The question is which of 10 crystals that contain antimony has an effective electron mass of 0.414 mₑ, within 0.050 mₑ. Candidates were calculated one after another with r2SCAN using the unnamed code. The crystal structures had previously been relaxed with PBEsol. Earlier calculations have provided the minimum direct gap for each candidate. These values are given below.

```
candidate,structure,minimum direct gap (eV)
Sb4SeS5,P2_1/m,1.385
K2NbSbO6,Pmm2,2.222
AlGa4SbAs4,Cm,0.836
AlIn2SbP2,Imm2,0.759
Al5In2Sb4AsP2,Cm,1.000
Al2In4Sb3P3,Cm,0.534
Li2NbSbO6,R-3,3.874
TaSbO4,Cmmm,1.112
La2TaSbO8,Cm,4.094
Sc2Ga2SbN5,I-4m2,0.820
```

Among crystals that contain antimony, a larger minimum direct gap has been found in earlier results to go mostly with a larger effective electron mass, and the choice of candidates was guided accordingly.

The search was begun with AlIn2SbP2, for which 0.108 mₑ was obtained.

This result is too low, so a candidate with a larger minimum direct gap was taken next: Sb4SeS5, with a minimum direct gap of 1.385 eV. It gave 0.476 mₑ.

Drawing a straight line through the last two results gives a minimum direct gap of about 1.280 eV. Calculation of TaSbO4, the nearest remaining candidate at 1.112 eV, yielded 0.449 mₑ.

This crystal was therefore identified as the one sought, after three runs.